Target volume per atom among crystals that contain phosphorus

The search covers 14 crystals that contain phosphorus and looks for a volume per atom of 11.7 Å³ within 0.6 Å³. Each candidate is calculated in turn with vdW-DF3-opt2 in Quantum ESPRESSO 7.5.

The mean atomic mass is available for all candidates beforehand:

```
candidate,structure,mean atomic mass (u)
PH13C16O2,P-1,8
Al3B3SbP2N3,P31m,28
AlGaBiP,P3m1,84
BP,NiAs type,21
AlIn2P3,Imm2,58
AlP,rock salt,29
AlGaSbP,P3m1,62
Ga2In4As3P3,P3m1,76
Al2PN,P4/mmm,25
Al3Ga2InP6,P3m1,43
Al3B3Sb2PN3,P31m,36
AlGaPN,P3m1,35
Al4PN3,Pm-3m,23
AlInP2,Pmn2_1,51
```

In earlier results on crystals that contain phosphorus, mean atomic masses and volumes per atom mostly rise together, a higher mean atomic mass going with a larger volume per atom. The search relies on this.

Starting with AlP, the result is 16.2 Å³.

To lower the result, PH13C16O2 is tried, with a lower mean atomic mass of 8 u. It gives 9.2 Å³.

Linear estimate: mean atomic mass of about 16 u. Nearest remaining candidate: BP (NiAs type) (21 u), giving 10.4 Å³.

To raise the result, Al2PN is tried, with a higher mean atomic mass of 25 u. It gives 12.6 Å³.

Too high. A candidate with a lower mean atomic mass is next, Al4PN3 (23 u), which gives 10.5 Å³.

After five runs, the search stops with no crystal found. The results and the guiding rule place the required mean atomic mass between 23 u and 25 u. None of the remaining candidates lies there, and the nearest value obtained is 12.6 Å³, for Al2PN.